This search looks for the biaxial strain in the (100) plane giving WMoAs2P2 (Cm) a mean nearest-neighbour distance of 2.349 Å, with a tolerance of 0.002 Å. Each run is a PBEsol calculation in VASP. Only -1, 0, +1 and +2 % are on offer as run settings.

The first run, at 0 %, gives 2.354 Å.

Current result too high. Physically, stretching a crystal usually moves its atoms apart. That points towards -1 %, which returns 2.346 Å. Neither -1 % nor 0 % is close enough, although 2.349 Å lies between their results and no setting exists in between. The nearer of the two is -1 %, at 2.346 Å. A linear estimate gives roughly -0.6 % for the target.